The aim was to find the pressure for which LiF (rock salt) has a volume per atom of 6.4 Å³, to a tolerance of 0.1 Å³. Calculations were carried out with LDA in SIESTA. Runs are available at 0, 5, 10 and 20 GPa and at no other settings.

The search started at 5 GPa, where the value obtained was 7.2 Å³. The current result was too high, and given that pressure lowers the volume per atom, the appropriate next setting was 10 GPa. This run returned 6.9 Å³. A straight line through the last two points reaches the target at about 18.3 GPa. The nearest available setting is 20 GPa, which gave 6.4 Å³. With this value inside the tolerance, the search was concluded.

The runs set out above are listed again below, in the order in which they were completed.

```
pressure (GPa),volume per atom (Å³)
5,7.2
10,6.9
20,6.4
```